## Search among crystals of space group P-31m by degree of spin polarisation near the Fermi level

A degree of spin polarisation near the Fermi level of 55.6 %, within 4.0 %, is the target for a search among 8 crystals of space group P-31m. Each candidate is calculated in turn with r2SCAN in the unnamed code.

Known values of mean atomic mass for all candidates are given in the following table.

| candidate | mean atomic mass (u) |
|---|---|
| CaCo2O6 | 28 |
| CaIr2O6 | 58 |
| Co7Ni2 | 59 |
| Ni2Rh7 | 93 |
| Fe7Ni2 | 56 |
| Mn2ZnO6 | 30 |
| CaRh2O6 | 38 |
| Mn2N | 41 |

Earlier results for crystals of space group P-31m show that those with a higher mean atomic mass mostly have a lower degree of spin polarisation near the Fermi level. For crystals of space group P-31m, this is used to guide the choice. The degree of spin polarisation near the Fermi level of CaCo2O6, taken first, comes out as 100.0 %. With the result too high, Fe7Ni2 is calculated next, as its mean atomic mass of 56 u is higher. The value obtained is 55.8 %. The target of 55.6 % is met, so this is the crystal that was looked for.